**Choosing the biaxial strain in the (001) plane for a target effective electron mass in HfO2 (P2_1/c)**

Our goal here: an effective electron mass of 1.25 mₑ for HfO2 (P2_1/c), within 0.01 mₑ, by choosing the right biaxial strain in the (001) plane. All runs are done with PBE in SIESTA. All structures used here were first relaxed with PBEsol. The available settings are -0.75, 0, +0.75 and +1.5 %. Nothing in between can be computed.

Starting at 0 %, we obtain 1.28 mₑ.

That is too high. One run does not tell us which way to go, so we make a second run at +1.5 %, which gives 1.34 mₑ.

Fitting a straight line to the last two points gives about -0.75 %. The closest setting we can use is -0.75 %, with a result of 1.24 mₑ.

The result lies within the tolerance, which completes the search.